### Which of the crystals that contain cadmium has the wanted density?

This section looks for a crystal among 11 crystals that contain cadmium whose density is 4.848 g/cm³, give or take 0.100 g/cm³. Candidates are calculated one by one with WC in GPAW 26.7.0.

The candidates and their known mean atomic mass are as follows.

| candidate | structure | mean atomic mass (u) |
|---|---|---|
| ZnCdHgSe3 | Imm2 | 102.5 |
| Sc4ZnCdO8 | F-43m | 34.7 |
| CdO | wurtzite | 64.2 |
| Zn3Cd3Se2S4 | P3m1 | 68.3 |
| ZnAl4CdO8 | F-43m | 29.6 |
| Cd2HgF6 | P-3m1 | 59.9 |
| CdS | rock salt | 72.2 |
| ZnCdSe2 | P3m1 | 83.9 |
| MgCd2S3 | P3m1 | 57.6 |
| ZnGa4CdO8 | F-43m | 41.8 |
| CdPbSe2 | Pmn2_1 | 119.4 |

Earlier work on crystals that contain cadmium suggests a helpful rule for them: where the mean atomic mass is higher, the density is mostly higher as well. This guides the choice.

1. Our first calculation, for ZnCdSe2, yields 5.551 g/cm³.
2. With the result above the target, we try Zn3Cd3Se2S4, whose mean atomic mass of 68.3 u is lower. Its result is 4.946 g/cm³.

That settles it: this is the crystal the search set out to find.